Out of 12 crystals that contain indium, we want the one with a density of 5.41 g/cm³, within 0.20 g/cm³. Candidates are calculated in turn with PBEsol, using VASP.

Listed below is the known mean atomic mass for each of the candidates.

| candidate | mean atomic mass (u) |
|---|---|
| InAg5SnSb (Pmm2) | 111.8 |
| ScAlGa4In2O12 (P1) | 38.6 |
| In6Au2Bi (P-3m1) | 143.5 |
| Y2In (P6_3/mmc) | 97.5 |
| AlIn7Sb2P6 (Pm) | 78.8 |
| Sr2InSbO6 (P4/mmm) | 50.8 |
| In2AuSb (F-43m) | 137.1 |
| In4Sb2AsP (P3m1) | 101.1 |
| CrInBr3 (P2_1/c) | 81.3 |
| Lu2InN3 (P-3m1) | 84.5 |
| In5Sn (C2) | 115.5 |
| LaScIn2O6 (P-3m1) | 51.0 |

We can use what is known for crystals that contain indium. In earlier results, those with a higher mean atomic mass mostly had a higher density, so that is how we pick. We start with Lu2InN3: 10.84 g/cm³. Above the target, so a lower mean atomic mass is next: ScAlGa4In2O12 with 38.6 u. Result: 5.55 g/cm³. The search stops with this crystal, since it is the one we were looking for.